# Finding the pressure that gives MnPt3 (Cu3Au type) a chosen maximum zone-centre phonon frequency without LO shift

At which pressure does the maximum zone-centre phonon frequency without LO shift of MnPt3 (Cu3Au type) reach 209.5 cm⁻¹, within 0.8 cm⁻¹? Calculations with r2SCAN in VASP answer this. Calculations are available only at 0, 1.5, 3 and 6 GPa.

The first result, at 0 GPa, is 206.4 cm⁻¹.
Too low at the end of the range: the first run leaves only one side to search. Running 3 GPa next gives 217.7 cm⁻¹.
The last two runs, joined by a straight line, point to about 0.8 GPa. At 1.5 GPa, the nearest available setting, the value is 209.5 cm⁻¹.
This is within the tolerance, so the search ends after three runs.